For Ba3ZrSn2O9 (P4/mmm), the question is which pressure brings the volume per atom to 13.83 Å³, within 0.03 Å³. Runs with PBEsol in VASP settle it. Calculations are available only at the following settings: 0, 2, 4, 6 and 8 GPa.

A first calculation at 0 GPa yields 14.34 Å³. It helps here to recall that pressure lowers the volume per atom. The value obtained so far is too high, so the next run uses 4 GPa, on the side this indicates, and yields 13.99 Å³.

A straight line through the last two runs reaches the target at about 5.8 GPa. The nearest setting available is 6 GPa, which gives 13.83 Å³. The run at 6 GPa, giving 13.83 Å³, meets the target of 13.83 Å³. In all, three runs were needed.